# The strain along [001] under uniaxial stress at which Ni8Si7Ge (Pm) reaches a given volume per atom

The runs below search for the strain along [001] under uniaxial stress that gives Ni8Si7Ge (Pm) a volume per atom of 12.467 Å³, allowing 0.005 Å³ either way. They were done with PBE in the unnamed code. Calculations exist at 0, +1.2, +2.4 and +3.6 %. Settings in between were not run.

The search starts at 0 %, where the result is 12.407 Å³.

So far the value is too low. It is known that stretching a crystal usually gives it more volume. This points to +1.2 % as the next setting, and the run there gives 12.469 Å³.

The result is within the tolerance, so the search stops here.